Searching crystals that contain gallium for a chosen formation energy

We searched 12 crystals that contain gallium for one with a formation energy of −1.071 eV/atom, within 0.060 eV/atom, computing the formation energy of each candidate in turn with PBEsol in Quantum ESPRESSO 7.5.

Earlier calculations provide the volume per atom for the candidates, as summarised in the table.

```
candidate,structure,volume per atom (Å³)
GaInSbP,Pmm2,26.78
AlGaBi2Sb4,I-42m,35.21
Sc2GaInSe6,P-6m2,25.15
GaRu3,I4/mmm,13.47
Ga2InP3,Imm2,21.69
Ga2InN3,I-4m2,12.66
MgScGa3CdO8,R3m,11.33
Ga3AsN4,P3m1,12.42
AlGaAu,half-Heusler,18.20
NaGaTe2,I4/mcm,27.60
Sc2AlGaInN5,Imm2,10.55
GaPb2SbO6,P4/mmm,12.53
```

Among crystals that contain gallium, a larger volume per atom has mostly gone with a higher formation energy in earlier results, and this guides which candidate to try. We started with GaRu3, which gives 0.019 eV/atom. The value is above the target, and the next candidate therefore has a smaller volume per atom. For Sc2AlGaInN5, with 10.55 Å³, the result is −1.043 eV/atom. The target, −1.071 eV/atom, is thus matched within the tolerance, and the search ends with this crystal after two runs.